This memo describes a search among 11 crystals of space group Imm2 for one with a volume per atom of 13.3 Å³, within 0.7 Å³. Candidates are calculated one by one with PBE in GPAW 26.7.0. The table below lists the known mean atomic mass for each candidate.

```
candidate   mean atomic mass (u)
B3SbAs2                     50.7
Ga2MoB2                     51.4
VCrP2                       41.2
In2Se3                      93.3
NbWC2                       75.2
InAu2Sb3                   145.7
ZrAu2PbSe4                 126.0
SrTiAl2O6                   28.5
ScSn2BiO6                   58.7
Ga3SbAsP                    72.8
VMo3Si4Ge4                  61.8
```

Previous results for crystals of space group Imm2 suggest that a higher mean atomic mass is mostly accompanied by a larger volume per atom. The next candidate is chosen on this basis.

The initial candidate is In2Se3, which gives 31.0 Å³. With the result too high, a candidate with a lower mean atomic mass is selected, namely VCrP2 at 41.2 u. It yields 12.9 Å³. This crystal matches the target of 13.3 Å³ within the tolerance. The search ends after two runs.